We seek the volume per atom at which the pressure of NbC (rock salt) comes to -2.8 GPa, within 1.0 GPa. Each run is a calculation with LDA in VASP. Only the settings 10.488, 10.648, 10.847, 10.934, 11.158, 11.452, 11.604 and 11.827 Å³ can be computed.

The first run, at 10.847 Å³, gives -0.1 GPa. The current value is too high. Since a smaller volume means a higher pressure, the setting should move accordingly. The next run uses 10.934 Å³. Its value is -2.9 GPa.

This value is close enough to the target of -2.8 GPa. No further run is needed. By interpolation, a value of precisely -2.8 GPa corresponds to about 10.9309 Å³.